Finding the biaxial strain in the (11-20) plane that gives KNbO3 (R3m) its target density

This memo tracks a search: for KNbO3 (R3m), what biaxial strain in the (11-20) plane brings the density to 4.92 g/cm³ within 0.01 g/cm³? Each run uses SCAN+rVV10 in VASP 6.6.1. The settings available for runs are -4.5, -3, -1.5 and 0 %, and only those.

First up is 0 %, giving 4.65 g/cm³.

So far the result is too low. We know that stretching a crystal usually lowers its density, so that points to −3 % as the next setting. It gives 4.83 g/cm³.

The straight line through the two most recent runs hits the target around −4.5 %. At −4.5 %, the nearest available setting, we get 4.93 g/cm³.

Close enough to the target of 4.92 g/cm³, so we are done after three runs.